The target is a volume per atom of 12.53 Å³ for BaTiO3 (R3m), with a tolerance of 0.03 Å³. The setting varied is strain along [0001] under uniaxial stress, and each point is calculated with PBEsol in GPAW 26.7.0. Only -3, -1.5, 0, +1.5 and +3 % can be used as settings for the runs.

The search begins at +1.5 %, with a result of 12.94 Å³. The current value is too high. It is known that stretching a crystal usually gives it more volume. Accordingly, −1.5 % comes next and yields 12.65 Å³. A linear estimate from the last two points gives about −2.7 %. The closest setting available, −3 %, gives 12.52 Å³. This meets the target within the tolerance, which ends the search.